Goal: find which of 12 mercury-doped crystals has a change in volume per atom of 2.64 %, within 0.10 %. The change in volume per atom is calculated for one candidate at a time with r2SCAN in the unnamed code.

Distance to the site's neighbours of each candidate, from earlier calculations:

```
candidate	crystal structure	defect	mean distance to neighbours (Å)
AlAgSe2	I2_12_12_1	Hg-doped, −1.5% biaxial strain in the (100) plane, cell of 32 atoms	2.82
Mg3Zn3SeS5	P3m1	Hg-doped, cell of 36 atoms	2.60
InAgS2	Fdd2	Hg-doped, −1% biaxial strain in the (110) plane, cell of 32 atoms	2.62
In	hcp	Hg-doped, cell of 36 atoms	3.33
AlAgO2	R-3m	Hg-doped, cell of 28 atoms	2.23
ScGaO3	Cm	Hg-doped, cell of 30 atoms	2.32
ZrHfAl4C5	R3m	Hg-doped, cell of 33 atoms	2.26
Cu2AgPS4	I-42m	Hg-doped, cell of 32 atoms	2.66
K2Ag2SiGeO6	C2	Hg-doped, cell of 36 atoms	2.32
CdAg2SnSeS3	Cm	Hg-doped, cell of 32 atoms	2.61
Al2Os	I4/mmm	Hg-doped, −1.6% biaxial strain in the (001) plane, cell of 48 atoms	2.85
AlGa2InO6	R3	Hg-doped, cell of 40 atoms	2.23
```

For mercury-doped crystals, earlier calculations found a smaller change in volume per atom mostly where the distance to the site's neighbours is larger. The next candidate is picked on that basis. The search begins with Hg-doped Mg3Zn3SeS5, whose change in volume per atom is 1.51 %. Since the value is too low, Hg-doped ScGaO3 is tried next for its smaller distance to the site's neighbours of 2.32 Å. It gives 2.65 %. Close enough to 2.64 %, so this crystal is the one looked for.